The question is which biaxial strain in the (0001) plane gives MgCuO2 (P-6m2) a volume per atom of 10.678 Å³, with a tolerance of 0.020 Å³. Runs with PBEsol in Quantum ESPRESSO 7.5 settle it. The setting must come from the list -1, 0, +1 and +2 %, as these are the only values at which a run is possible.

At 0 %, the starting point, the calculation yields 10.789 Å³.

The value so far is too high. Since stretching a crystal usually gives it more volume, the next run moves to -1 %, which gives 10.670 Å³.

This meets the target 10.678 Å³ within the tolerance and ends the search after two runs.